### Selecting from crystals of space group Cm by effective electron mass

Among 10 crystals of space group Cm, which has an effective electron mass of 0.220 mₑ, within 0.010 mₑ? To find out, we calculated the effective electron mass of one candidate at a time with rev-vdW-DF2 in VASP 6.6.1. We did not relax the structures again. They had already been relaxed with PBE. For each candidate, the band gap is already known from earlier calculations, as listed below.

\begin{tabular}{lr}
\hline
candidate & band gap (eV) \\
\hline
Al5GaN6 & 3.6 \\
ScGa3In2N6 & 1.0 \\
ScAl3In2N6 & 1.7 \\
ScAl2GaIn2N6 & 1.4 \\
Y2Sc3GaN6 & 0.5 \\
SiC11 & 2.1 \\
Y2Sc3AlN6 & 0.3 \\
YAl2In2N5 & 1.2 \\
YScGa4N6 & 2.5 \\
ScAlGa2In2N6 & 1.2 \\
\hline
\end{tabular}

Among crystals of space group Cm, a larger band gap mostly goes with a larger effective electron mass, according to earlier results. This guides which candidate to try next. Starting with YScGa4N6, we obtain an effective electron mass of 0.419 mₑ. Since the result is too high, we moved to a smaller band gap and calculated YAl2In2N5 (1.2 eV), obtaining 0.223 mₑ. This crystal is the one we were looking for, and the search ends here.